Among 9 crystals that contain calcium, a crystal with a shear modulus of 19 GPa (tolerance 3 GPa) was sought. Each candidate was calculated in turn with SevenNet-0+D3(BJ) in SevenNet. Values of volume per atom for all candidates, taken from previous calculations, were as follows.

\begin{tabular}{lr}
\hline
candidate & volume per atom (Å³) \\
\hline
CaHfBr6 (Pmma) & 27.5 \\
ThCaBr6 (Pmma) & 28.8 \\
CaLa2ZrO6 (P2\_1/c) & 14.5 \\
CaHfTiPbO6 (Pm) & 13.2 \\
SrCaHf2O6 (P4/mmm) & 13.8 \\
BaSrCa2F8 (P2/m) & 16.0 \\
SrCaZr2O6 (Cmmm) & 13.8 \\
CaMgCd2Cl8 (P2/m) & 24.9 \\
Ca2HfSnO6 (C2/m) & 12.8 \\
\hline
\end{tabular}

Earlier results for crystals that contain calcium showed that those with a larger volume per atom mostly had a lower shear modulus. This trend was used to choose the next candidate.

The search started with Ca2HfSnO6, which gave 76 GPa. With the result too high, the search moved to a larger volume per atom: CaMgCd2Cl8 (24.9 Å³), which gave 10 GPa. The value was below the target. BaSrCa2F8 followed, with a smaller volume per atom of 16.0 Å³, and yielded 27 GPa. Result: no crystal found. The rule used for the search, together with the results obtained, indicated a volume per atom between 16.0 Å³ and 24.9 Å³. None of the candidates not yet tried lay within those limits. The closest was BaSrCa2F8, at 27 GPa. In total, three runs were made.